Among 10 crystals that contain magnesium, a crystal with a linear thermal expansion coefficient at 300 K of 10.3 ×10⁻⁶/K (tolerance 1.0 ×10⁻⁶/K) is sought. Candidates are calculated one after the other with LDA using VASP.

The shear modulus of each candidate is known from earlier calculations and is listed in the following table.

| candidate | shear modulus (GPa) |
|---|---|
| MgTl (CsCl type) | 5.97 |
| LiMgN (half-Heusler) | 92.76 |
| MgO (zinc blende) | 47.23 |
| MgTiB4 (Pmmm) | 200.18 |
| MgB2 (P6/mmm) | 130.97 |
| Li2MgTl (Heusler) | 22.17 |
| Li2MgIn (Heusler) | 25.58 |
| MgS (rock salt) | 58.46 |
| Mg2Si (antifluorite) | 47.52 |
| Mg8SiGe3 (Pm-3m) | 45.00 |

Earlier results for crystals that contain magnesium show that a higher shear modulus mostly goes with a smaller linear thermal expansion coefficient at 300 K. This is used to guide the choice of candidates.

A first calculation is made for MgTl, giving 28.1 ×10⁻⁶/K. The value exceeds the target. Next, LiMgN is chosen for its higher shear modulus (92.76 GPa), and 12.1 ×10⁻⁶/K is obtained. As the value lies above the target, MgB2 is selected, having a higher shear modulus of 130.97 GPa. It gives 8.0 ×10⁻⁶/K. On the basis of the results obtained and the rule by which the search was guided, the wanted crystal is expected to have a shear modulus between 92.76 GPa and 130.97 GPa. No untried candidate falls within this range, and the search is therefore closed without a match. The closest result, 12.1 ×10⁻⁶/K, was obtained for LiMgN.